The question here is which pressure brings the density of Hf3Ru3BiAsP (P-6) to 12.64 g/cm³, within 0.04 g/cm³. I ran PET-OMat-S in UPET to find it. The available runs cover 0, 2.5, 5 and 10 GPa and nothing in between.

Starting at 2.5 GPa, I obtain 12.46 g/cm³. At this point the value was too low, and it is known that pressure raises the density. Following that, I tried 10 GPa, which gave 12.97 g/cm³. Drawing a straight line through the last two results puts the target at about 5.1 GPa. At 5 GPa, the nearest setting I can use, the result is 12.64 g/cm³. That is close enough, so no further runs were needed.